Locating a crystal with a set Debye temperature among crystals of space group P4/mmm that contain oxygen

Of 9 crystals of space group P4/mmm that contain oxygen, which reaches a Debye temperature of 359.84 K, within 9.00 K? Calculations with MACE-MPA-0 in MACE 0.3.16 answer this, one candidate at a time.

Earlier calculations give the mean nearest-neighbour distance for each candidate, as follows.

\begin{tabular}{lr}
\hline
candidate & mean nearest-neighbour distance (Å) \\
\hline
Sr2CaPbO & 2.7412 \\
Ba2TaSbO6 & 2.2445 \\
MnCd3O4 & 2.3607 \\
BaSr2Ru3O9 & 2.1574 \\
La3Al2CoO9 & 2.0694 \\
Sr3Hf2TaO9 & 2.2147 \\
Ba2HfPbO6 & 2.2860 \\
KYTi2O6 & 2.0973 \\
Sr3Zr2RuO9 & 2.2080 \\
\hline
\end{tabular}

Earlier results for crystals of space group P4/mmm that contain oxygen show that a larger mean nearest-neighbour distance mostly goes with a lower Debye temperature. This guides the choice of candidates. Starting with La3Al2CoO9 gives a Debye temperature of 572.60 K. Too high. Next is a crystal with a larger mean nearest-neighbour distance: MnCd3O4, at 2.3607 Å. It gives 359.13 K. This is within the tolerance, and the search stops at this crystal after two runs.